For BN (wurtzite) we ask which pressure gives a lattice parameter c of 4.193 Å within 0.003 Å. The answer comes from a series of GFN1-xTB calculations carried out in tblite 0.8.0. Our choice is restricted to 0, 4, 8 and 16 GPa, because these are the only settings at which a run can be done.

At 8 GPa, the starting point, the result is 4.181 Å.

The current value is too low, and since pressure usually shortens the lattice parameters, we choose 0 GPa for the next run. It yields 4.208 Å.

The linear estimate from the two latest results is about 4.4 GPa. The closest setting to that is 4 GPa, which gives 4.194 Å.

With this, we are within the tolerance of the target, and no further runs are needed.